### Strain along a shortest lattice vector under uniaxial stress as a control on the work function of HfSnSe4 (single layer)

For HfSnSe4 (single layer), we search for the strain along a shortest lattice vector under uniaxial stress that yields a work function of 5.99 eV within 0.01 eV, running LDA calculations in SIESTA 5.4.2. The structures we use had previously been relaxed with a different method, PBE. We restrict the runs to -2, -1, 0, +1 and +2 %, and no intermediate settings are computed.

A first run at 0 % returns 6.14 eV.

The value lies above the target. One run alone does not reveal the direction, so we try -1 % next and obtain 6.07 eV.

A straight line through the last two runs reaches the target at about -2.1 %. The nearest available setting is -2 %, and it gives 5.99 eV.

This is within the tolerance of the target value, so the search ends.